Which biaxial strain in the (0001) plane gives Li2TaNbO6 (R3) a band gap of 3.561 eV within 0.005 eV? Runs with PW91 in GPAW 26.7.0 answer this. Prior structure relaxation: PBE. The available settings are limited to -2.4, -1.2, 0, +1.2 and +2.4 %.

First run at 0 % gives 3.541 eV. Too low. One run does not show which way to go, so a second run at −1.2 %: 3.562 eV. The search is complete after two runs, as this result lies within tolerance. The setting for exactly 3.561 eV, interpolated between runs, is about −1.14 %.